## Screening films with (11-20) faces that contain aluminium for surface energy

This section identifies which of 10 films with (11-20) faces that contain aluminium has a surface energy of 0.84 J/m², within 0.04 J/m². The surface energy is calculated for one candidate at a time with MEAM in LAMMPS 22 Jul 2025. Each candidate's mean nearest-neighbour distance has been determined in earlier calculations. The values are as follows.

| candidate | crystal structure | film | mean nearest-neighbour distance (Å) |
|---|---|---|---|
| MgAl2(11-20) | P-3m1 | 4.4 Å | 2.80 |
| TiAl(11-20) | WC type | 8.6 Å | 2.76 |
| Al2Co(11-20) | CdI2 type | 6.9 Å | 2.38 |
| Al(11-20) | hcp | 11.4 Å | 2.72 |
| TiAlN2(11-20) | R-3m | 7.2 Å | 2.04 |
| Al3Ni(11-20) | R-3m | 5.7 Å | 2.54 |
| AlN(11-20) | wurtzite | 6.3 Å | 1.87 |
| TiAl2Ni3(11-20) | P-3m1 | 6.1 Å | 2.46 |
| Al2Ni(11-20) | CdI2 type | 7.0 Å | 2.47 |
| MgAl7(11-20) | R-3m | 7.2 Å | 2.77 |

For films with (11-20) faces that contain aluminium, previous results show a lower surface energy in most cases where the mean nearest-neighbour distance is larger. This relation directs the search.

1. The initial calculation, for Al3Ni(11-20), yields 1.15 J/m².
2. This is too high, so a crystal with a larger mean nearest-neighbour distance is taken next: Al(11-20), whose mean nearest-neighbour distance is 2.72 Å. It gives 0.86 J/m².

This crystal thus meets the target of 0.84 J/m² within the tolerance and ends the search after two runs.